Exercise: at which thickness of a film with (110) faces does the work function of TiRu (CsCl type) reach 4.46 eV, within 0.01 eV? We answer this with PBE calculations in VASP 6.6.1. Consider only 6.5, 8.7, 10.9 and 13.1 Å, since runs at any other setting are not possible here.

A first calculation at 13.1 Å gives 4.41 eV. The first value is too low, and it was obtained at an end of the range. Only one direction is left. Setting 10.9 Å gives 4.46 eV. The value is accepted. In total, two runs were made.